The task is to find, among 16 crystals of space group Amm2, one with a Debye temperature of 417.62 K ± 10.00 K. Candidates are calculated one by one with PBEsol in the unnamed plane-wave code. For each candidate, the volume per atom is already known from earlier calculations. The values follow.

```
candidate  volume per atom (Å³)
Ta2VCN2                  10.897
Al3NiCuRh                13.004
TiTaNbN3                 10.284
Ti3Ag5                   16.542
W2Si3Ge                  13.741
Y3BiSe2O4                17.366
CoRh                     12.115
Pd5PtSi3                 13.982
TiNbSi4                  14.271
Al4AsP3                  21.029
Ta2WMoN4                 10.302
NbW2CN2                  10.355
Ta2WN3                   10.424
TiAl4Mo                  15.156
Mo2SiGe3                 14.437
Ta5V3N8                   9.732
```

The candidates are crystals of space group Amm2. In earlier results for such crystals, a larger volume per atom mostly went with a lower Debye temperature. This rule guides the search.

The search starts with Ta2WN3, whose Debye temperature is 564.71 K. This is above the target. A candidate with a larger volume per atom is needed, and Pd5PtSi3 (13.982 Å³) is chosen. It gives 332.94 K. A straight line through the last two results puts the target at a volume per atom of about 12.682 Å³. Of the candidates left, Al3NiCuRh is closest, at 13.004 Å³. It gives 421.14 K. This is the crystal that was sought. The search ends.